The task is to find which of 13 crystals that contain niobium has a density of 16.722 g/cm³, within 0.300 g/cm³. The density is calculated for one candidate at a time with PBE in VASP.

The following table lists the mean atomic mass, already known, for each candidate.

| candidate | structure | mean atomic mass (u) |
|---|---|---|
| NbSnPb2S6 | P4/mmm | 81.84 |
| Nb3AlCo8 | C2/m | 64.76 |
| NbW4 | R-3m | 165.65 |
| Ti2NbVSi8 | C222 | 38.69 |
| NbPbAsO6 | P312 | 52.34 |
| Ta4NbMoC2N4 | P3m1 | 82.73 |
| Nb3Si | I-4 | 76.70 |
| TaNb3N4 | Cmmm | 64.46 |
| NbCo6Mo | P-6m2 | 67.81 |
| Zr3Hf2NbN6 | P3m1 | 67.30 |
| Nb2AsPO10 | P-4m2 | 32.26 |
| NbTl3Se2S2 | Fmm2 | 116.01 |
| NbInGe2O6 | Amm2 | 44.90 |

For crystals that contain niobium, earlier results indicate that the density is mostly higher where the mean atomic mass is higher. This trend is used to select the next candidate.

The first calculation, for NbTl3Se2S2, gives 6.170 g/cm³. Since the value falls short of the target, the search moves to a higher mean atomic mass and takes NbW4 (165.65 u). Its result is 16.716 g/cm³. The value is within the tolerance of the target, so this is the crystal that was looked for, and two runs were needed.